### Adjusting biaxial strain in the (100) plane to reach a chosen mean nearest-neighbour distance in MoP2 (Cmc2_1)

Aim of this series: the biaxial strain in the (100) plane giving MoP2 (Cmc2_1) a mean nearest-neighbour distance of 2.291 Å within 0.002 Å, found from runs with r2SCAN in the unnamed code. The runs were limited to -2, -1, 0, +1 and +2 %. No other settings were possible.

First run at 0 %: 2.268 Å. Since the value was too low and stretching a crystal usually moves its atoms apart, the setting was moved to +1 %. That run gave 2.279 Å. Fitting a straight line to the last two runs gave about +2.1 %. The closest setting on hand, +2 %, was run next and gave 2.290 Å. That met the target within the tolerance. The search was closed after three runs.